### Searching crystals that contain tin for a given minimum direct gap

Which of these 14 crystals that contain tin has a minimum direct gap of 1.39 eV, within 0.10 eV? We find out by calculating minimum direct gap for one candidate after another with LAK in VASP. For the structures, we started from ones relaxed with r2SCAN+rVV10. We already have the mean atomic mass for every candidate, listed below.

| candidate | structure | mean atomic mass (u) |
|---|---|---|
| SnO | Pmn2_1 | 67.35 |
| CdSnO2 | P4mm | 65.78 |
| SnTe | Cmc2_1 | 123.16 |
| Ge2Sn2Se3S | Pm | 81.46 |
| ZrSnS4 | P2/m | 56.36 |
| SnSb2Te2Se2 | R3m | 110.77 |
| Sn3Bi6Te11Se | Cm | 147.27 |
| HfSnO3 | R-3 | 69.04 |
| SnICl | Pnma | 93.69 |
| SnPb5O8 | P-1 | 91.62 |
| Sn3Sb6Te11Se | Cm | 122.35 |
| TaSn2BiO6 | Pmm2 | 72.33 |
| SnHCl2 | P2_1/c | 47.65 |
| SnBiSbTe4 | R-3m | 137.12 |

In crystals that contain tin, the trend from earlier results is that the minimum direct gap is mostly smaller where the mean atomic mass is higher. We'll let that guide the choice. The first candidate is HfSnO3, which gives 3.57 eV. Too high. Next is SnTe, whose mean atomic mass is higher at 123.16 u, and it gives 0.99 eV. A straight line through the last two results puts the target at a mean atomic mass of about 114.77 u. The closest remaining candidate is SnSb2Te2Se2, at 110.77 u, and it gives 0.28 eV. So SnSb2Te2Se2 took us further from the target, even though mean atomic mass said otherwise. Mean atomic mass is only a rough guide, and the search continues. Since the result is below the target, we pick Ge2Sn2Se3S with its lower mean atomic mass of 81.46 u. That gives 1.32 eV. So this is the crystal we were looking for.